We search 10 crystals that contain nitrogen for a formation energy of -0.99 eV/atom, allowing a tolerance of 0.04 eV/atom. Each candidate is treated individually with VASP at the PBEsol level. For each candidate, the volume per atom has been determined in earlier calculations. These values are collected below.

```
candidate	structure	volume per atom (Å³)
In2SbN	P4/mmm	21.2
Ta3CN2	R32	10.8
Ga2AsN	Pmn2_1	16.3
Sc5Al2N7	C2/m	10.4
AlGa2InP2N2	P2	16.3
Al2GaAsN2	P3m1	13.7
V4C3N	Pm-3m	8.7
Ta2NbV3N6	P31m	11.6
NbCrMo2N4	P-6m2	9.5
SrTe2C2N2	C2/c	23.0
```

As earlier results for crystals that contain nitrogen show, candidates whose volume per atom is larger usually have a formation energy that is higher as well. The search is steered by this trend.

The first candidate is SrTe2C2N2, with a calculated formation energy of -0.11 eV/atom. With the result too high, Ga2AsN is selected for its smaller volume per atom (16.3 Å³). Its calculated value is -0.25 eV/atom. This result is too high, so a crystal with a smaller volume per atom is chosen next: Ta3CN2, with a volume per atom of 10.8 Å³. It gives -1.02 eV/atom. This identifies the crystal sought, and no further candidates need to be examined.